Among 11 sheets that contain zirconium, one is to be found whose band gap equals 1.72 eV within a tolerance of 0.10 eV. The candidates are calculated one after another, with r2SCAN+D3(BJ) in VASP 6.6.1.

The mean nearest-neighbour distance of each candidate is known from earlier calculations and is listed in the table below.

\begin{tabular}{lrr}
\hline
candidate & form & mean nearest-neighbour distance (Å) \\
\hline
ZrPbBr6 & 2 layers & 2.685 \\
ZrNbTe2S2 & 2 layers & 2.605 \\
ZrHfTe2Se2 & 2 layers & 2.740 \\
ZrNCl & 2 layers & 2.337 \\
ZrHfSe3S & 3 layers & 2.608 \\
ZrIN & single layer & 2.420 \\
ZrS2 & 5 layers & 2.563 \\
ZrMo2O8 & single layer & 1.782 \\
ZrSnSe4 & single layer & 2.690 \\
ZrPtSn2Se8 & single layer & 2.599 \\
ZrHf2Se2S4 & single layer & 2.567 \\
\hline
\end{tabular}

Among sheets that contain zirconium, a larger mean nearest-neighbour distance has mostly been found to go with a smaller band gap. The choice of candidates is guided accordingly.

ZrNCl is calculated first. The result is 2.13 eV. Since the result exceeds the target, the next candidate should have a larger mean nearest-neighbour distance. ZrIN is chosen (2.420 Å), and 1.77 eV is obtained. The search is concluded here, as this crystal gives the required value.